### Searching crystals of space group Pmc2_1 for a given band gap

The task in this entry is to find, among 12 crystals of space group Pmc2_1, one whose band gap is 2.2 eV within 0.1 eV. Each candidate is calculated separately with HSE06 in VASP. Before these calculations I relaxed the crystal structures with a different method, PBEsol. Each candidate's mean atomic mass is given below. These values are known before the search starts.

```
candidate	mean atomic mass (u)
AlInAs2	73
NaHS	19
GaAlN2	31
ScGaN2	36
GaAlAs2	62
Cd2TeSe	108
GaAlP2	40
MgZnO2	30
LiTeH	45
LaNbO4	49
AgHS	47
Cs2HgTeS	125
```

In earlier results for crystals of space group Pmc2_1, crystals with a higher mean atomic mass mostly had a smaller band gap. I rely on this when picking the next candidate.

NaHS comes first and gives 4.3 eV. The value exceeds the target. Next comes AlInAs2, with a higher mean atomic mass of 73 u, and it gives 1.6 eV. From the last two results, a straight line points to a mean atomic mass of about 61 u. I take GaAlAs2, whose mean atomic mass of 62 u is the closest remaining, and get 1.8 eV. A linear estimate from the last two results places the target near a mean atomic mass of 40 u. The closest remaining candidate is GaAlP2 (40 u). It gives 2.2 eV. This crystal meets the target of 2.2 eV, so the search ends here.